For Nb2CN (R-3m), the strain normal to the plane should reach 0.85 %, within 0.10 %. The biaxial strain in the (10-10) plane needed is found with SevenNet-0 in SevenNet 0.13.0. The choice is limited to -1, -0.5, +0.5 and +1 %, since runs are possible only there.

At −0.5 %, the first run gives 0.54 %. So far the result is too low, and a crystal that is stretched in a plane usually gets thinner across it. The search therefore continues with −1 %, giving 1.12 %. The neighbouring settings −1 % and −0.5 % bracket the target of 0.85 %, but neither result lies within the tolerance. The closest is −1 %, with 1.12 %. A straight line between the two results reaches the target at about −0.77 %.